Which biaxial strain in the (110) plane gives Ti2CO2 (I-4m2) a minimum direct gap of 0.83 eV, within 0.01 eV? Runs with PBE+D3(BJ) in VASP 6.6.1 settle it. Calculations are limited to the settings -2.4, -1.2, 0, +1.2 and +2.4 %.

We start at +1.2 % and obtain 0.92 eV.

Too high. With a single point the direction is unknown, so we try -1.2 %, which gives 0.87 eV.

A straight line through the last two results points to roughly -3.1 %. We take -2.4 %, the nearest setting available, and get 0.83 eV.

The result is close enough to 0.83 eV, and the search ends here.